**The density across crystals of space group Pm and the search for a target value**

Goal: a density of 7.1 g/cm³, within 0.2 g/cm³, among 12 crystals of space group Pm. Method: PBE in the unnamed code, applied to one candidate after another. The candidates and their known mean atomic mass:

\begin{tabular}{lr}
\hline
candidate & mean atomic mass (u) \\
\hline
NiPtIr2Si4 & 93.8 \\
La2LuYO6 & 63.8 \\
TiNi2PtSi4 & 59.1 \\
Zr4Pd3PtSi3Ge & 86.3 \\
Co2NiPdGe4 & 71.7 \\
NbCr3O8 & 31.4 \\
Co2PdPtSi2Ge2 & 77.6 \\
Al3SbAs2 & 58.8 \\
Hf4GeSnN8 & 72.7 \\
Zr3TiAl3Ga & 59.0 \\
HfSi3Ge2C2 & 54.0 \\
TaSi5C6 & 32.8 \\
\hline
\end{tabular}

Earlier results on crystals of space group Pm help here. Where the mean atomic mass is higher, the density is mostly higher. The next candidate is chosen on this basis.

Starting with Co2NiPdGe4, we obtain 8.4 g/cm³. We are above the target. We pick a crystal with a lower mean atomic mass. That is TiNi2PtSi4, with 59.1 u, and it gives 7.0 g/cm³. So TiNi2PtSi4 is the answer: it gives 7.0 g/cm³. The search used two runs.